### Selecting from crystals of three elements by formation energy

Goal: among 10 crystals of three elements, find one with a formation energy of −2.4604 eV/atom within 0.0600 eV/atom. Each candidate is calculated in turn with TM using VASP. Known values of the mean nearest-neighbour distance, from earlier calculations, for each candidate:

| candidate | structure | mean nearest-neighbour distance (Å) |
|---|---|---|
| SrAs2S6 | P-31m | 2.4188 |
| TaW2N3 | R32 | 2.2027 |
| LaWO4 | Cmmm | 2.0339 |
| TiAl2Ni | P4/mmm | 2.5552 |
| Hf4CN | Cmmm | 2.2354 |
| HfTaIr6 | Fm-3m | 2.7614 |
| SmCuO3 | cubic perovskite | 2.0535 |
| In3NiPd | P3m1 | 2.6793 |
| ZrTaN2 | Pmma | 2.2378 |
| TaV2N3 | R32 | 2.1054 |

Earlier results for crystals of three elements show that those with a larger mean nearest-neighbour distance mostly have a higher formation energy. This guides the choice.

For In3NiPd, the first candidate, the formation energy is −0.3508 eV/atom.

That is too high, so a crystal with a smaller mean nearest-neighbour distance is next: LaWO4, whose mean nearest-neighbour distance is 2.0339 Å. It gives −2.4943 eV/atom.

The search ends here, after two runs: this crystal meets the target, −2.4604 eV/atom.